The task is to find the strain along [110] under uniaxial stress that gives LaOF (P4/nmm) a density of 6.21 g/cm³, to within 0.01 g/cm³. The runs use PBEsol in VASP 6.6.1. Calculations are available only at the following settings: -3.6, -2.4, -1.2 and 0 %.

At −1.2 %, the result is 6.17 g/cm³. The value so far is too low. Since stretching a crystal usually lowers its density, the next run moves to −3.6 %, which gives 6.25 g/cm³.

From the last two runs, a linear estimate gives about −2.4 %. The closest available setting, −2.4 %, yields 6.21 g/cm³. The search is complete, since the result now meets the target of 6.21 g/cm³ within the tolerance. It used three runs.